Locating a desired density among crystals of space group Cmmm that contain oxygen

I searched 10 crystals of space group Cmmm that contain oxygen for a density of 8.44 g/cm³ within 0.10 g/cm³. The density of each candidate was computed individually with r2SCAN in VASP 6.6.1.

The following table gives the known mean atomic mass for every candidate.

```
candidate	mean atomic mass (u)
RuSiO4	32.19
ScSbO4	38.45
Nb3VO8	38.14
LaTaO4	63.98
MgZn4CdO6	41.19
Lu3NbO7	66.35
InMoO4	45.79
Ba2SrZr2SnO9	53.83
NaLiTa2O6	48.78
HfSnO4	60.20
```

In earlier results for crystals of space group Cmmm that contain oxygen, those with a higher mean atomic mass mostly had a higher density. I relied on this when choosing the next candidate.

1. A first calculation for MgZn4CdO6 gave 6.59 g/cm³.
2. The value was too low. LaTaO4 has a higher mean atomic mass (63.98 u) and gave 7.18 g/cm³.
3. As the result was below the target, the next candidate needed a higher mean atomic mass. Lu3NbO7, with 66.35 u, gave 8.50 g/cm³.

With this result inside the tolerance, this crystal is the one sought, found after three runs.